I want to find, among 10 crystals that contain gold, one with a mean nearest-neighbour distance of 1.482 Å within 0.060 Å. Each candidate is calculated separately with rVV10 in the unnamed code.

Known in advance is the mean atomic mass of each candidate, as follows.

```
candidate,structure,mean atomic mass (u)
GaAuSb2Te5,P-3m1,128
AuC2N3,Cmcm,44
Au5HCl4,I4/mmm,113
Au2Ge2Te5,P3m1,131
Au2C2SN2O,Pm,62
MnAu,CsCl type,126
AlGa2Au3Se3S3,Cm,91
InAuS,Pma2,115
Au5HBr4,I4/mmm,131
ZnAu,CsCl type,131
```

I choose using a trend from earlier results for crystals that contain gold: where the mean atomic mass is higher, the mean nearest-neighbour distance is mostly larger as well.

I start with ZnAu, whose mean nearest-neighbour distance comes out as 2.782 Å. To bring the value down I need a lower mean atomic mass, so I calculate Au2C2SN2O (62 u) and find 1.464 Å. This crystal is the answer, and I need no further candidates.